**Thickness of a film with (001) faces as a means to set the electron affinity of AlAs (Pa-3)**

r2SCAN calculations with GPAW locate the thickness of a film with (001) faces giving AlAs (Pa-3) an electron affinity of 4.035 eV (tolerance 0.020 eV). Calculations are available only at 3.5, 7, 10.4 and 13.9 Å.

A first calculation at 7 Å yields 3.815 eV. Since the result is too low and a single run fixes no direction, 3.5 Å is tried next and gives 3.657 eV.

Reversing direction to 13.9 Å yields 4.097 eV. With the target enclosed by 7 Å and 13.9 Å, the next run is at 10.4 Å. The result is 4.040 eV. This meets the target of 4.035 eV within tolerance, ending the search after four runs.

All runs described above are listed below in the order performed.

\begin{tabular}{lr}
\hline
thickness (Å) & electron affinity (eV) \\
\hline
7 & 3.815 \\
3.5 & 3.657 \\
13.9 & 4.097 \\
10.4 & 4.040 \\
\hline
\end{tabular}